Candidates: 11 crystals that contain niobium. Wanted: a minimum direct gap of 2.5 eV, tolerance 0.1 eV. The minimum direct gap is computed candidate by candidate with rSCAN in VASP. Relaxation of the structures preceded these runs and used r2SCAN.

The mean atomic mass is already known for every candidate:

```
candidate   structure  mean atomic mass (u)
TaNbSe5          Pmm2                 95.53
Ba2NbBiO6        Amm2                 67.25
Ba2NbInO6      P4/mmm                 57.84
Sr2Nb2O7         C2/m                 43.00
Ta2Nb4Se15         Cm                 91.34
Nb2O5            Pmmn                 37.97
KLiNb2O6           C2                 32.78
LiNbO3            R3c                 29.57
Ba2ScNbO6        Amm2                 50.85
TaNbO5           P2/m                 50.55
TaNbO5           Pmm2                 50.55
```

Guide for this search: among crystals that contain niobium, those with a higher mean atomic mass mostly have a smaller minimum direct gap. This comes from earlier results. The first candidate is Ba2ScNbO6. Its minimum direct gap comes out as 2.0 eV. The value is too low, so the search moves to a lower mean atomic mass. Sr2Nb2O7 has 43.00 u, and its result is 4.7 eV. Too high. So the next pick has a higher mean atomic mass. TaNbO5 (P2/m), with 50.55 u, gives 2.5 eV. This crystal fits. The search is complete after three runs.